The search covers 10 crystals that contain hydrogen, and ends when a candidate with a band gap of 7.79 eV, within 0.10 eV, is found. Each HSE06 calculation is done in Quantum ESPRESSO. These calculations start from structures that had already been relaxed with PBE.

The candidates are listed below with their mean atomic mass, which is already known.

<table>
<tr><th>candidate</th><th>structure</th><th>mean atomic mass (u)</th></tr>
<tr><td>SrH2</td><td>fluorite</td><td>29.9</td></tr>
<tr><td>MgH4Cl2O2</td><td>C2/m</td><td>14.6</td></tr>
<tr><td>YH3</td><td>ReO3 type</td><td>23.0</td></tr>
<tr><td>RbKH2</td><td>P4/mmm</td><td>31.6</td></tr>
<tr><td>NaH</td><td>rock salt</td><td>12.0</td></tr>
<tr><td>KH</td><td>rock salt</td><td>20.1</td></tr>
<tr><td>MgH2</td><td>Pbcn</td><td>8.8</td></tr>
<tr><td>KBH4</td><td>F-43m</td><td>9.0</td></tr>
<tr><td>PH4F</td><td>P6_3mc</td><td>9.0</td></tr>
<tr><td>H4NF</td><td>P6_3mc</td><td>6.2</td></tr>
</table>

Candidates are picked using a trend seen in earlier results for crystals that contain hydrogen, where a higher mean atomic mass mostly goes with a smaller band gap.

First, NaH is calculated: 4.84 eV. This is too low, so a crystal with a lower mean atomic mass is tried next: H4NF, whose mean atomic mass is 6.2 u. It gives 7.77 eV. This is the crystal being sought, so the search ends here.